This search covers 11 crystals that contain vanadium. The aim is a formation energy of −0.59 eV/atom, within 0.08 eV/atom, calculated with PBE in VASP, one crystal after another. Earlier calculations supply the mean nearest-neighbour distance of the candidates. They appear in the following table.

| candidate | mean nearest-neighbour distance (Å) |
|---|---|
| NbVAg2O6 (R3) | 1.9284 |
| VWO5 (Cc) | 1.8201 |
| NbVS5 (Pmn2_1) | 2.1937 |
| TaVN2 (P4/mmm) | 2.1436 |
| V4SeS7 (R3m) | 2.3356 |
| VN (P6_3/mmc) | 2.0636 |
| V8CoNi3 (Pm-3m) | 2.3997 |
| VCoN2 (R-3m) | 2.0363 |
| VNi2Si (Pmm2) | 2.4464 |
| PrVSO2 (P4/mmm) | 2.2053 |
| V2S5 (Pmmn) | 2.1412 |

Within crystals that contain vanadium, earlier results show that a larger mean nearest-neighbour distance mostly means a higher formation energy. The search relies on this rule for these crystals only. We start with TaVN2 and get −0.95 eV/atom. The result lies below the target. Next is NbVS5, whose mean nearest-neighbour distance is larger (2.1937 Å), and it yields −0.60 eV/atom. That matches −0.59 eV/atom, and the search ends with this crystal after two runs.